Choosing among crystals of space group Fm-3m that contain oxygen by density

The task is to find, among 12 crystals of space group Fm-3m that contain oxygen, one with a density of 5.17 g/cm³ within 0.06 g/cm³. Candidates are calculated one after another using MACE-MPA-0+D3(BJ) in MACE.

The table below lists the mean atomic mass of each candidate, which is already known.

| candidate | mean atomic mass (u) |
|---|---|
| NaLiTa2O6 | 49 |
| Sr2LaNbO6 | 50 |
| Sr2NbGaO6 | 43 |
| K2NbBiO6 | 48 |
| BaZr2PbO6 | 62 |
| Ca2TiSnO6 | 34 |
| Ba2YNbO6 | 55 |
| Sr2LuFeO6 | 50 |
| NaLaSn2O6 | 50 |
| Sr2ZrHfO6 | 54 |
| Sr2ZrTiO6 | 41 |
| Ba2LaSbO6 | 63 |

In earlier results for crystals of space group Fm-3m that contain oxygen, crystals with a higher mean atomic mass have usually had a higher density. The search makes use of this trend.

Our first candidate, NaLiTa2O6, gives 6.55 g/cm³. The result is above the target, so we move to a crystal with a lower mean atomic mass. We choose Ca2TiSnO6 (34 u), which gives 4.61 g/cm³. The last two results, joined by a straight line, point to a mean atomic mass near 38 u. We therefore try Sr2ZrTiO6 (41 u), the nearest remaining candidate, and obtain 5.15 g/cm³. The target of 5.17 g/cm³ is met within the tolerance, so this is the crystal we wanted.